Screening crystals of space group Amm2 that contain nitrogen by maximum zone-centre phonon frequency without LO shift

Target: maximum zone-centre phonon frequency without LO shift of 651 cm⁻¹ ± 30 cm⁻¹ among 12 crystals of space group Amm2 that contain nitrogen. Candidates are calculated one by one with PET-OMAD-S in UPET. Each candidate's mean nearest-neighbour distance is already known from earlier calculations, as listed below.

\begin{tabular}{lr}
\hline
candidate & mean nearest-neighbour distance (Å) \\
\hline
HfTi3CN & 2.107 \\
ZrNb3CN3 & 2.168 \\
Ta2NbCN2 & 2.100 \\
GaIn3AsN3 & 2.125 \\
TaNb4CN4 & 2.213 \\
Al3B3PN5 & 1.620 \\
Al3B3AsN5 & 1.638 \\
VW2CN2 & 2.134 \\
ZrHfTi2N2 & 2.127 \\
Ta2WCN2 & 2.057 \\
Al3B3SbN5 & 1.656 \\
TaNbCN & 2.172 \\
\hline
\end{tabular}

Earlier results for crystals of space group Amm2 that contain nitrogen show that those with a larger mean nearest-neighbour distance mostly have a lower maximum zone-centre phonon frequency without LO shift. This guides the choice of the next candidate. Al3B3SbN5 is calculated first and gives 1304 cm⁻¹. Too high, so a crystal with a larger mean nearest-neighbour distance is next: VW2CN2 (mean nearest-neighbour distance 2.134 Å). It gives 692 cm⁻¹. A straight line through the last two results puts the target at a mean nearest-neighbour distance of about 2.166 Å. Nearest remaining: ZrNb3CN3 (2.168 Å), which gives 706 cm⁻¹. The rule of thumb fails for ZrNb3CN3: its result moved away from the target. So mean nearest-neighbour distance is not the only factor. The search goes on. To bring the value down, TaNb4CN4 is chosen for its larger mean nearest-neighbour distance (2.213 Å). Result: 610 cm⁻¹. Drawing a straight line through the last two results gives about 2.194 Å for the mean nearest-neighbour distance. Of those left, TaNbCN (2.172 Å) is nearest: 657 cm⁻¹. This crystal is the one that was looked for, and the search ends.